Target: a minimum direct gap of 3.641 eV for Mg2SiGeN4 (P2_1), to within 0.020 eV, by varying the biaxial strain in the (010) plane. Calculations were done with PBEsol in GPAW. Calculations can only be run at the following settings: -1, -0.5, 0, +0.5 and +1 %.

We started at -0.5 %, which gives 3.686 eV. The value is above the target. With only one point the direction is unclear, so a second run at 0 % was made, giving 3.605 eV. The target of 3.641 eV is bracketed by -0.5 % and 0 %, which sit next to each other among the settings. Neither result is within the tolerance. 0 % is the nearer, at 3.605 eV, and a straight line between the two reaches the target at about -0.22 %.